This workflow searches 10 crystals of three elements for one whose minimum direct gap equals 0.984 eV to within 0.100 eV, calculating candidates one after another with AM05 in Quantum ESPRESSO. A prior relaxation with PBEsol provided the crystal structures on which these calculations are based. The following table lists the known mean atomic mass of each candidate.

| candidate | mean atomic mass (u) |
|---|---|
| Al2GaP3 (Cc) | 36.10 |
| WMoO6 (Pmm2) | 46.97 |
| Zr4HfO10 (R-3m) | 46.89 |
| Zn2TeS (P6_3mc) | 72.60 |
| AlInP2 (R3m) | 50.94 |
| MgZn2Se3 (I-4m2) | 65.33 |
| AlGa4P5 (R3m) | 46.07 |
| TaNbO5 (I4mm) | 50.55 |
| MgSiN2 (Pna2_1) | 20.10 |
| La2WO6 (I-42m) | 61.96 |

Since, among crystals of three elements, the minimum direct gap has mostly been smaller where the mean atomic mass is higher, the workflow takes this into account when choosing the next candidate.

Starting the search, La2WO6 is calculated first and gives 4.168 eV.

With the last result too high, Zn2TeS is chosen next for its higher mean atomic mass of 72.60 u. Its calculation gives 0.319 eV.

The linear estimate from the last two results is a mean atomic mass of about 70.76 u. Among those left, MgZn2Se3 lies closest (65.33 u) and gives 1.668 eV.

The search finishes without success after three runs. The computed values, read together with the selection rule, narrow the expected mean atomic mass to the range from 65.33 u to 72.60 u, and no candidate that has not yet been run lies within it. The closest of the completed calculations was for Zn2TeS, which gave 0.319 eV.